Calculations with PBE in the unnamed code were used to find the isotropic strain at which InP (zinc blende) attains a pressure of -3.6 GPa, within 0.2 GPa. No settings other than -3, -2.5, -2, -1.5, -1, -0.5, +0.5, +1, +1.5, +2, +2.5 and +3 % can be used in the calculations.

The first run, at +2 %, gave -3.1 GPa.

Because compressing the lattice raises the pressure, a value that is too high indicates on which side the next setting should lie. Accordingly, +2.5 % was tried, with a result of -3.7 GPa.

The value agrees with the target of -3.6 GPa within the tolerance, and the search was therefore stopped after two runs.